This section asks which pressure gives Li4GeCO6 (C2) a density of 3.405 g/cm³, within 0.030 g/cm³, and answers it with r2SCAN calculations in VASP 6.6.1. Calculations can be done at 0, 8, 12 and 16 GPa and at no other setting.

At 0 GPa, the first run gives 2.972 g/cm³. It is known that pressure raises the density. With the current value too low, the search continues at 12 GPa, which yields 3.388 g/cm³. This agrees with 3.405 g/cm³ to within the tolerance, and the search is complete.